Using SIESTA 5.4.2 with PBEsol+D3(BJ), a series of runs for Al3GaInAs5 (R3m) was made to locate the biaxial strain in the (0001) plane that gives a minimum direct gap of 0.354 eV to within 0.006 eV. All crystal structures were relaxed beforehand with PBE. Runs are restricted to -0.75, 0, +0.75 and +1.5 %.

The first run, at 0 %, gives 0.340 eV.

This is below the target, and since a single run does not show which direction to take, a second run follows at -0.75 %, giving 0.369 eV.

The settings -0.75 % and 0 % are neighbours among those available, and the target of 0.354 eV lies between their results. Neither result is within the tolerance, however. The closer of the two is 0 %, with 0.340 eV, and a straight line between the two results reaches 0.354 eV at about -0.36 %.